I looked for the biaxial strain in the (001) plane at which CdTe (zinc blende) has a mean nearest-neighbour distance of 2.8351 Å, within 0.0009 Å. The runs used r2SCAN in VASP 6.6.1. The calculations can only be done at -1.5, -0.75, 0, +0.75 and +1.5 %, so those are the values to pick from.

At 0 %, the result was 2.8398 Å. The value is too high. From physics, stretching a crystal usually moves its atoms apart. So the next run uses -0.75 %. The result is 2.8352 Å. This lies within the tolerance of the target. The search took two runs.